## Selecting from crystals of space group Cmcm by mean nearest-neighbour distance

One candidate at a time, the mean nearest-neighbour distance of 12 crystals of space group Cmcm is calculated with vdW-DF-C09 in SIESTA until one lies within 0.03 Å of 2.07 Å.

The following table gives the mean atomic mass of each candidate, which is already known.

```json
[
  {"candidate": "MoB", "mean atomic mass (u)": 53},
  {"candidate": "SrRuO3", "mean atomic mass (u)": 47},
  {"candidate": "Ag2AuCl3", "mean atomic mass (u)": 87},
  {"candidate": "Si", "mean atomic mass (u)": 28},
  {"candidate": "MgMn2O4", "mean atomic mass (u)": 28},
  {"candidate": "WO3", "mean atomic mass (u)": 58},
  {"candidate": "CuSe", "mean atomic mass (u)": 71},
  {"candidate": "MgCr2O4", "mean atomic mass (u)": 27},
  {"candidate": "MgFe2O4", "mean atomic mass (u)": 29},
  {"candidate": "LaTe3", "mean atomic mass (u)": 130},
  {"candidate": "Ag2AuBr3", "mean atomic mass (u)": 109},
  {"candidate": "CrB", "mean atomic mass (u)": 31}
]
```

Earlier results for crystals of space group Cmcm show that those with a higher mean atomic mass mostly have a larger mean nearest-neighbour distance, and this guides the choice. First in line is Ag2AuCl3, whose mean nearest-neighbour distance is 2.59 Å. This is too high, so a crystal with a lower mean atomic mass is next: SrRuO3, with 47 u. It gives 2.10 Å. This crystal is the one the search was looking for, found after two runs.